Here's a search for the pressure at which ScNbO4 (P-4m2) has a lattice parameter c of 5.1123 Å (tolerance 0.0070 Å). All runs are PBEsol, done in Quantum ESPRESSO 7.5. The calculations can only be done at 0, 3, 6 and 12 GPa. Any answer has to come from that set.

Starting at 0 GPa, the result is 5.1549 Å. The current value is too high, and pressure usually shortens the lattice parameters. That makes 3 GPa the sensible next step. It gave 5.1124 Å. Good enough, as it's inside the tolerance, and the search ends there.